Tuning the lattice parameter c of CoNiPd2Ge4 (Pm) through the pressure

To find the pressure at which CoNiPd2Ge4 (Pm) attains a lattice parameter c of 5.8826 Å, within 0.0060 Å, we performed a series of LDA calculations with the unnamed plane-wave code. Since runs are possible only at 0, 3, 6, 9 and 12 GPa, the answer is restricted to these values.

Starting at 12 GPa, we obtain 5.8671 Å. It is known that pressure usually shortens the lattice parameters. As the current result was too low, this pointed to 6 GPa as the next setting, and the run there gave 5.9263 Å. The target therefore lies between the results at 6 GPa and 12 GPa, so the next calculation was made at 9 GPa, between the two. It gives 5.8954 Å. Between the neighbouring settings 9 GPa and 12 GPa the result passes the target of 5.8826 Å, yet neither setting gives a value within the tolerance, so the search concluded without a match. The nearer result belongs to 9 GPa (5.8954 Å), and interpolating linearly suggests the target would be met at about 10.4 GPa.